This report follows a search among 12 crystals that contain niobium. The target is a Young's modulus of 443 GPa within 10 GPa, and we calculate each candidate with PET-MAD-S 1.6 in UPET. For each candidate, the formation energy is already known from earlier calculations:

```
candidate    structure  formation energy (eV/atom)
Hf3NbN4           C2/c                     -1.7567
Hf3Ti2NbC6        C2/m                     -1.0343
Hf2TaNbN4        P-6m2                     -1.6131
TaNb4C2N3           Pm                     -1.0276
NbMoC2          P4/mmm                     -0.2798
NbCu              Cmcm                      0.0655
Ta4NbC5          P-6m2                     -0.3021
Nb2Mo3            C2/m                     -0.0446
TiTa2NbAl12       Pmmm                     -0.4168
TaNb6P7          P-6m2                     -1.1015
Ta2Nb2AsP3          C2                     -0.9665
Ta2NbRu4W         P4mm                     -0.1902
```

Among crystals that contain niobium, a higher formation energy mostly goes with a lower Young's modulus, according to earlier results. The search uses this to pick candidates.

We start with Ta2Nb2AsP3, which gives 249 GPa.

To bring the value up, we take Hf2TaNbN4, a crystal with a lower formation energy of -1.6131 eV/atom. The result is 439 GPa.

This crystal meets the criterion, and the search closes.